Exercise: at which biaxial strain in the (001) plane does the effective electron mass of HfTi3O8 (Cm) reach 1.232 mₑ, within 0.020 mₑ? Calculations with PBE in VASP answer this. Only the settings -2.25, -1.5, -0.75 and 0 % can be used for runs.

At 0 %, the first run gives 0.736 mₑ. The first run, at an end of the range, falls short, so the remaining candidates all lie on one side of it. The next, -1.5 %, yields 1.099 mₑ.

A linear estimate gives about -2.05 %. The nearest setting that can be run is -2.25 %. It gives 1.222 mₑ. Answer: -2.25 %, which gives 1.222 mₑ. Three runs were needed in all.